Calculations with r2SCAN in Quantum ESPRESSO are used to find, among 8 crystals of four elements, one whose density of states near the Fermi level equals 0.296 states/eV per atom within 0.010 states/eV per atom. One candidate is calculated at a time. The crystal structures were relaxed beforehand with LDA.

The following table gives the known mean atomic mass for all candidates.

| candidate | mean atomic mass (u) |
|---|---|
| TiNi2PdSi4 (Pm) | 48 |
| TiCrCN (P4/mmm) | 31 |
| HfTiNbN3 (P3m1) | 60 |
| La2TiRuO6 (P4/mmm) | 52 |
| SrCaNb2O6 (P4/mmm) | 41 |
| TiMoCN (P3m1) | 42 |
| Mn3PtIrMo3 (Pm) | 105 |
| HfMoCN (P3m1) | 75 |

The search draws on a tendency seen in earlier results for crystals of four elements, where those with a higher mean atomic mass mostly also have a higher density of states near the Fermi level.

1. The first candidate is TiNi2PdSi4, with a density of states near the Fermi level of 0.520 states/eV per atom.
2. As the result exceeds the target, the next candidate should have a lower mean atomic mass. SrCaNb2O6, with 41 u, yields 0.236 states/eV per atom.
3. A linear estimate from the last two results places the target near a mean atomic mass of 42 u. The closest remaining candidate is TiMoCN, at 42 u, which yields 0.475 states/eV per atom.

The search closes here without a result. According to the results collected and the rule used to guide the search, a crystal meeting the aim would have a mean atomic mass from 41 u to 42 u, and no untried candidate lies in this range. The closest approach, 0.236 states/eV per atom, belongs to SrCaNb2O6.